Among 9 crystals that contain nitrogen, one with a band gap of 2.491 eV within 0.100 eV is sought. The calculations use PBE+D3 in Quantum ESPRESSO 7.5, one candidate at a time. Before these calculations, all structures were relaxed with r2SCAN. Known values of mean atomic mass for the candidates are collected below.

| candidate | mean atomic mass (u) |
|---|---|
| Si3As3N (P6_3/m) | 46.1 |
| AlB3AsPN2 (Cm) | 24.2 |
| MgZn5Al4N8 (C2) | 31.7 |
| Mg5ZnAl4N8 (P1) | 22.6 |
| AlB3P2N2 (Imm2) | 18.7 |
| Zn3Al2N4 (C2/c) | 34.0 |
| Mg3Al2N4 (C2/c) | 20.3 |
| KNO3 (R3m) | 20.2 |
| Mg3Zn3Al4N8 (C2) | 27.2 |

Guiding the choice is a rule from earlier results for crystals that contain nitrogen: as mean atomic mass rises, band gap mostly falls.

A first calculation on KNO3 yields 3.053 eV.

Since the result is too high, AlB3AsPN2 is chosen next for its higher mean atomic mass of 24.2 u, and it gives 0.260 eV.

From the last two results, a straight line points to a mean atomic mass of about 21.0 u. Closest to that is Mg3Al2N4, with 20.3 u, which gives 2.900 eV.

Next, Mg5ZnAl4N8 is chosen, since its mean atomic mass of 22.6 u lies nearest to the 20.9 u given by a straight line through the last two results. It gives 2.507 eV.

The search is complete after four runs, since this crystal meets the target.